From 11 crystals of space group P2/m that contain gold, a crystal with a Young's modulus of 123.71 GPa, within 3.00 GPa, is to be found. Candidates are calculated singly with MACE-MPA-0 in MACE 0.3.16. From previous calculations, the formation energy is available for each candidate. These values are given below.

| candidate | formation energy (eV/atom) |
|---|---|
| Cu3AuSn4 | -0.061 |
| LiAu2Pt | -0.280 |
| CoCu2AuSn4 | -0.052 |
| AgAu2Pt | -0.003 |
| NiAu2Pt | 0.097 |
| AgAuRh2 | 0.199 |
| InCuAu2Sn4 | -0.068 |
| CoAgAu2Sn4 | -0.091 |
| In4Co7Au | 0.191 |
| CuAuSnBi | -0.052 |
| Ni2AgAu | 0.221 |

The choice is guided by a trend seen in earlier results for crystals of space group P2/m that contain gold: the formation energy and the Young's modulus mostly rise together. AgAuRh2 is calculated first, giving 164.68 GPa. The result is too high. AgAu2Pt, whose formation energy is lower at -0.003 eV/atom, follows and gives 95.84 GPa. A straight line through the last two points meets the target at a formation energy of about 0.079 eV/atom. The nearest remaining crystal is NiAu2Pt (0.097 eV/atom), which gives 117.81 GPa. The result is too low. In4Co7Au, whose formation energy is higher at 0.191 eV/atom, follows and gives 123.90 GPa. With four runs made in total, this crystal is identified as the one sought.